### Finding a crystal with a given Fermi velocity among crystals of space group P-3m1

Goal: among 9 crystals of space group P-3m1, find one whose Fermi velocity is 3.4 ×10⁵ m/s within 0.1 ×10⁵ m/s. Method: AM05 calculations in VASP 6.6.1, one candidate after another. The crystal structures were relaxed beforehand with a different method, PBE. The mean atomic mass is known for all candidates and is given below.

```json
[
  {"candidate": "TiFeS2", "mean atomic mass (u)": 41.96},
  {"candidate": "HfWN2", "mean atomic mass (u)": 97.59},
  {"candidate": "HfRuN2", "mean atomic mass (u)": 76.89},
  {"candidate": "HfVN2", "mean atomic mass (u)": 64.36},
  {"candidate": "HfMoN2", "mean atomic mass (u)": 75.61},
  {"candidate": "HfTiN2", "mean atomic mass (u)": 63.59},
  {"candidate": "MnCrAs2", "mean atomic mass (u)": 64.19},
  {"candidate": "MnCrP2", "mean atomic mass (u)": 42.22},
  {"candidate": "MnCrSb2", "mean atomic mass (u)": 87.61}
]
```

Among crystals of space group P-3m1, a higher mean atomic mass mostly goes with a higher Fermi velocity, as earlier results show. We use this to choose among the candidates.

The first calculation is for MnCrSb2 and gives 4.2 ×10⁵ m/s. Too high. Following the rule of thumb, we pick MnCrAs2, with a lower mean atomic mass of 64.19 u. The result is 3.4 ×10⁵ m/s. This matches the target of 3.4 ×10⁵ m/s within the tolerance, so this crystal is the one we are looking for.